Screening films with (110) faces for a chosen work function

Which of these 14 films with (110) faces has a work function of 3.13 eV? We accept anything within 0.07 eV and check candidates one by one with PBEsol calculations in SIESTA 5.4.2. Here is the mean nearest-neighbour distance for each candidate, known from earlier calculations:

| candidate | crystal structure | film | mean nearest-neighbour distance (Å) |
|---|---|---|---|
| PdBi2(110) | C2/m | 8.2 Å | 2.786 |
| LiCuPd2(110) | Heusler | 8.5 Å | 2.527 |
| NaBi(110) | P4/mmm | 14.4 Å | 3.292 |
| LuAu(110) | CsCl type | 9.8 Å | 2.913 |
| LiMgSn(110) | half-Heusler | 9.0 Å | 2.777 |
| Ca3La2(110) | – | 10 Å, La at the surface | 3.731 |
| AlCoCu(110) | half-Heusler | 3.9 Å | 2.375 |
| LiMg(110) | CsCl type | 14.5 Å | 2.935 |
| LiAg2Sn(110) | Heusler | 6.9 Å | 2.762 |
| AgSe(110) | zinc blende | 12.4 Å | 2.557 |
| HfTiRu2(110) | – | 9 Å, Ti at the surface | 2.602 |
| MgPd(110) | CsCl type | 4.5 Å | 2.684 |
| FeRu2Si(110) | Heusler | 8.3 Å | 2.486 |
| Li2InNi(110) | F-43m | 8.7 Å | 2.579 |

Among films with (110) faces, earlier results show that a larger mean nearest-neighbour distance mostly comes with a smaller work function. This guides which candidate we try next. We begin with Ca3La2(110). The calculation gives 1.88 eV. As the result falls short of the target, NaBi(110), with a smaller mean nearest-neighbour distance of 3.292 Å, is calculated next and gives 2.85 eV. With the value below the target, LiMg(110) is tried next for its smaller mean nearest-neighbour distance of 2.935 Å. The result is 3.16 eV. That settles it: this is the crystal we were looking for, found after three runs.